Among 10 crystals of space group R3m, a crystal with an effective hole mass of 0.18 mₑ ± 0.02 mₑ is sought. Candidates are calculated one after another using VASP at the r2SCAN level. Values of band gap from earlier calculations are given for all candidates in the following table.

```
candidate    band gap (eV)
AlIn4As5               0.4
In4CdP4Se              0.9
GaIn4AsP4              0.5
MgZnCd2S4              2.1
Hf4NiPt3Ge4            0.9
AlIn4P5                1.4
Mg5Te4S                2.5
AlIn4Sb5               0.3
MgZnCd3Te5             1.4
CsAlBr2Cl2             1.3
```

The choice of candidates is guided by earlier results for crystals of space group R3m, in which a larger band gap mostly goes with a larger effective hole mass. A first calculation for MgZnCd3Te5 gave an effective hole mass of 0.27 mₑ. As the last result is too high, CsAlBr2Cl2, with a smaller band gap (1.3 eV), was calculated next and gave 1.08 mₑ. The value obtained for CsAlBr2Cl2 runs counter to the rule of thumb, indicating that the band gap is not all that matters. The search is therefore continued. Since the value was above the target, AlIn4Sb5 was tried next, with a smaller band gap of 0.3 eV. The result was 0.06 mₑ. A straight line through the last two results put the target at a band gap of about 0.4 eV. Of the remaining candidates, AlIn4As5 came nearest (0.4 eV) and gave 0.08 mₑ. Being below the target, the result points to a larger band gap. For In4CdP4Se (band gap 0.9 eV), the calculation gave 0.19 mₑ. This is within the tolerance of the target, so this crystal is the one sought, and the search was ended after five runs.